The task is to find, among 14 crystals of four elements, a crystal whose formation energy is −1.25 eV/atom within 0.08 eV/atom. Each candidate is calculated in turn with LDA, using SIESTA 5.4.2.

Previous calculations supply the volume per atom for all candidates. They are collected in the following table.

```json
[
  {"candidate": "GaBSbP", "structure": "P3m1", "volume per atom (Å³)": 18.8},
  {"candidate": "MgZn2CdSe4", "structure": "P3m1", "volume per atom (Å³)": 24.4},
  {"candidate": "NbFeSn2O6", "structure": "P4/mmm", "volume per atom (Å³)": 11.8},
  {"candidate": "ZnCdSiO4", "structure": "Imma", "volume per atom (Å³)": 10.6},
  {"candidate": "ScZr2Ru3P3", "structure": "Amm2", "volume per atom (Å³)": 14.6},
  {"candidate": "SrAg3AuSb2", "structure": "R3m", "volume per atom (Å³)": 21.5},
  {"candidate": "Ni2PtRuSi4", "structure": "Pm", "volume per atom (Å³)": 12.8},
  {"candidate": "Rb3TaNb2O9", "structure": "Cm", "volume per atom (Å³)": 12.8},
  {"candidate": "Sn2Pb2SeS3", "structure": "Cm", "volume per atom (Å³)": 25.1},
  {"candidate": "Zr3HfCN3", "structure": "Pm-3m", "volume per atom (Å³)": 11.8},
  {"candidate": "MgSnTeS", "structure": "Pmn2_1", "volume per atom (Å³)": 25.6},
  {"candidate": "NaScZn4As4", "structure": "P2/m", "volume per atom (Å³)": 18.5},
  {"candidate": "NbVSn2O8", "structure": "Immm", "volume per atom (Å³)": 11.5},
  {"candidate": "TaNb2CN2", "structure": "P-6m2", "volume per atom (Å³)": 10.7}
]
```

Earlier results hold a useful trend for crystals of four elements. Their formation energies mostly rise with their volumes per atom, so a larger volume per atom points to a higher formation energy, and this guides the choice.

The first candidate is SrAg3AuSb2, with a formation energy of −0.29 eV/atom. The result is too high. With a smaller volume per atom of 14.6 Å³, ScZr2Ru3P3 is next and gives −1.25 eV/atom. That meets the tolerance. The search ends here after two runs.